At which biaxial strain in the (0001) plane does the band gap of ZnSnS2 (R3m) come to 1.032 eV, within 0.003 eV? This is determined below with rev-vdW-DF2 in Quantum ESPRESSO 7.5. The settings considered here are restricted to -2.4, -1.2, 0, +1.2 and +2.4 %.

Starting at 0 %, the calculation gives 0.991 eV. The result falls short of the target. A second run, at -1.2 %, is needed to establish the direction, and it gives 1.025 eV. Since the target was approached but not reached, the setting is moved further, to -2.4 %, resulting in 1.032 eV. With this value, the target of 1.032 eV is met within the tolerance, so the search was ended after three runs.

All runs described above are listed in the table below in the order in which they were performed.

| strain (%) | band gap (eV) |
|---|---|
| 0 | 0.991 |
| -1.2 | 1.025 |
| -2.4 | 1.032 |